Which of the crystals of space group C2 has the band gap we want

I used PBE+D3(BJ) in Quantum ESPRESSO to find which of 14 crystals of space group C2 reaches a band gap of 5.939 eV. The tolerance was 0.200 eV, and each run covered one candidate. I took structures that had already been relaxed with PBE. The mean atomic mass is already known for each candidate. Here it is:

```
candidate   mean atomic mass (u)
Al6Sb2AsP3                  47.8
In3Cu7                      78.9
Au6TeSCl2                  141.2
Si3GeO8                     23.7
Ge2SnO6                     40.0
Ge3Sn3N8                    49.0
In3Ag7                     110.0
In3Au7                     172.3
Si2CO6                      18.2
SiO2                        20.0
SiGe3O8                     31.2
Ag6TeSCl2                   87.8
RbTlBi2O4                   96.5
Si2SnO6                     30.1
```

Among crystals of space group C2, a higher mean atomic mass mostly goes with a smaller band gap. That is what earlier results show. It guided my choice here. I started with Si2SnO6, which gives 3.271 eV. The value is too low. Next came Si2CO6, with a lower mean atomic mass of 18.2 u. That gives 6.005 eV. That settles it, after two runs in total.